La2Al4Ag3Pd3 (Amm2): dependence of the volume per atom on biaxial strain in the (100) plane

Calculations with PBE in VASP 6.6.1 were used to find the biaxial strain in the (100) plane that brings the volume per atom of La2Al4Ag3Pd3 (Amm2) to 19.408 Å³ within 0.030 Å³. The computed settings are restricted to -2.4, -1.6, -0.8 and 0 %.

The search starts at 0 %, with a result of 19.604 Å³. The result is too high. The side of the next step is fixed by the fact that stretching a crystal usually gives it more volume, and the run at −1.6 % gave 19.240 Å³. Drawing a straight line through the last two points places the target at about −0.86 %. The run at −0.8 %, the nearest available setting, gives 19.422 Å³. This is within the tolerance, and the search ends after three runs.